We want to find the share of S replaced by Se at which the volume per atom of Cd2TeS (P3m1) reaches 30.713 Å³, within 0.080 Å³. To answer this, we run Stillinger-Weber calculations in LAMMPS 22 Jul 2025. We are restricted here to a fixed set of settings, namely 0, 25, 50, 75 and 100 %.

A first run at 0 % gives a value of 29.130 Å³. Since the first run sat at an extreme setting and gave too low a value, only one direction is left to search. The next run used 50 %. It gave 29.928 Å³. By a linear estimate through the last two runs, the target lies near 99 %. The run at 100 %, the nearest available setting, gives 30.725 Å³. This is within the tolerance, so the search ends here.